My goal was to find, among 11 crystals of space group Immm, one whose volume per atom comes to 21.4 Å³ within 0.9 Å³. I ran PBE calculations in VASP for one candidate at a time. These are the candidates, each with its known mean atomic mass:

| candidate | mean atomic mass (u) |
|---|---|
| La3LuO2 | 103.95 |
| GaInP2 | 61.62 |
| ScGa5S | 60.80 |
| Al2Cl2F | 28.77 |
| Ba2ZnP2 | 80.40 |
| Sc3As | 52.45 |
| Be2Si | 15.37 |
| Ti3C | 38.90 |
| SnTe3 | 125.38 |
| Au2S2O | 94.81 |
| Hf3H4 | 77.07 |

From what we already know about crystals of space group Immm, a larger volume per atom usually comes with a higher mean atomic mass. That guided the next pick.

1. I began with GaInP2 and found a volume per atom of 26.7 Å³.
2. Too high. Next I took Ti3C, whose mean atomic mass is lower (38.90 u), and got 14.6 Å³.
3. A straight line through the last two results puts the target at a mean atomic mass of about 51.67 u. Of the crystals left, Sc3As comes nearest (52.45 u), and it gave 21.4 Å³.

Sc3As meets the target with 21.4 Å³. It took three runs.